The minimum optical phonon frequency of crystals that contain gallium and the choice of a candidate

Which of 10 crystals that contain gallium has a minimum optical phonon frequency of 53.6 cm⁻¹, within 4.0 cm⁻¹? The minimum optical phonon frequency is calculated with PET-OMat-S in UPET 0.3.1 for one candidate at a time. The table below lists the bulk modulus of each candidate, taken from calculations made earlier.

| candidate | structure | bulk modulus (GPa) |
|---|---|---|
| NbGaPt | half-Heusler | 155.69 |
| AlGa2AsN2 | Imm2 | 112.57 |
| Ga6As4PN | Pmm2 | 69.25 |
| AlGaIn3Sb5 | R3m | 38.95 |
| Be2AlGaIr4 | R-3m | 235.88 |
| Ga5In2Sb5As2 | Cm | 43.42 |
| Ga5BiSb4 | Cm | 40.95 |
| AlGa2Fe9 | I4/mmm | 113.94 |
| ScGa2N3 | P6_3mc | 148.96 |
| Al2GaTlBAs5 | R3m | 62.82 |

Previous results for crystals that contain gallium show bulk modulus and minimum optical phonon frequency rising mostly together, those with a higher bulk modulus having a higher minimum optical phonon frequency. This guides the selection.

The calculation for the first candidate, AlGa2Fe9, yields 86.8 cm⁻¹. The result is too high. The next candidate therefore has a lower bulk modulus: Al2GaTlBAs5, at 62.82 GPa, which gives 26.3 cm⁻¹. A straight line through the last two results suggests a bulk modulus near 85.89 GPa. Ga6As4PN, at 69.25 GPa, is the nearest remaining candidate and yields 56.4 cm⁻¹. This crystal meets the target, and the search ends after three runs.